At which biaxial strain in the (111) plane does the density of ZrN (rock salt) reach 7.20 g/cm³, within 0.01 g/cm³? To answer this, calculations with MACE-MPA-0 in MACE 0.3.16 are run at several settings. For this question we are restricted to runs at -2.4, -1.6, -0.8 and 0 %.

Starting at 0 %, we obtain 7.14 g/cm³. The result up to this point is too low. It is known that stretching a crystal usually lowers its density, so the setting has to be shifted accordingly, and with -1.6 % the calculation gives 7.26 g/cm³.

The linear estimate based on the two most recent runs is about -0.80 %. Since -0.8 % is the nearest setting available, we calculate there and find 7.20 g/cm³. This meets the target of 7.20 g/cm³ within the tolerance, and so the search is finished.